We want the share of P replaced by As at which the density of EuZn2P2 (P-3m1) comes to 6.795 g/cm³, give or take 0.040 g/cm³. Calculations with PBEsol in the unnamed plane-wave code should tell us. The settings available for runs are 0, 16.7, 66.7, 83.3 and 100 %, and only those.

We start at 16.7 % and get 6.240 g/cm³. Since the result is too low and a single run gives no direction, we add a run at 0 %, which gives 6.086 g/cm³.

From the last two runs, a linear estimate lands at about 77 %. The closest setting we can use is 83.3 %. Result: 6.790 g/cm³. The search ends here, since this is within the tolerance. Total: three runs.

The runs described above are gathered in the following table, listed in the order they were run.

| share replaced (%) | density (g/cm³) |
|---|---|
| 16.7 | 6.240 |
| 0 | 6.086 |
| 83.3 | 6.790 |